Which of 14 crystals of four elements has a band gap of 1.1 eV, within 0.1 eV? We calculate the band gap one candidate at a time with r2SCAN in VASP. For each candidate, the formation energy has already been calculated, and these values are collected in the following table.

```json
[
  {"candidate": "AlInSbN (R3m)", "formation energy (eV/atom)": -0.107},
  {"candidate": "Sr3HfTi2O9 (P-3m1)", "formation energy (eV/atom)": -3.567},
  {"candidate": "La2AlFeO6 (P4/mmm)", "formation energy (eV/atom)": -3.196},
  {"candidate": "AlCd2AgSe4 (I-42m)", "formation energy (eV/atom)": -0.749},
  {"candidate": "ZrTiMo2Si4 (Pmm2)", "formation energy (eV/atom)": -0.320},
  {"candidate": "ScAlGa2O6 (Cm)", "formation energy (eV/atom)": -2.771},
  {"candidate": "Nb2SnPb3O9 (Cm)", "formation energy (eV/atom)": -2.063},
  {"candidate": "HgSiSbAs (I2_12_12_1)", "formation energy (eV/atom)": 0.061},
  {"candidate": "Al5InP2N4 (P3m1)", "formation energy (eV/atom)": -0.915},
  {"candidate": "Mg2Cd3Sn3O8 (C2)", "formation energy (eV/atom)": -1.555},
  {"candidate": "CuAgAu4Sn6 (P3m1)", "formation energy (eV/atom)": -0.084},
  {"candidate": "Zr2HfSiO8 (Pm)", "formation energy (eV/atom)": -3.448},
  {"candidate": "Sr3HfSn2O9 (P4/mmm)", "formation energy (eV/atom)": -2.899},
  {"candidate": "SrCa2PN (P4/mmm)", "formation energy (eV/atom)": -1.125}
]
```

Since earlier results for crystals of four elements show a higher formation energy mostly accompanying a smaller band gap, the search among them relied on this tendency.

The first candidate is Zr2HfSiO8, whose band gap comes out as 3.3 eV. Since the result lies above the target, we turn to a crystal with a higher formation energy, namely SrCa2PN (-1.125 eV/atom), which yields 0.7 eV. The straight line through the last two points reaches the target at a formation energy near -1.482 eV/atom, and Mg2Cd3Sn3O8, whose formation energy of -1.555 eV/atom is closest among those left, yields 1.0 eV. This is the crystal that was sought, and the search ends here.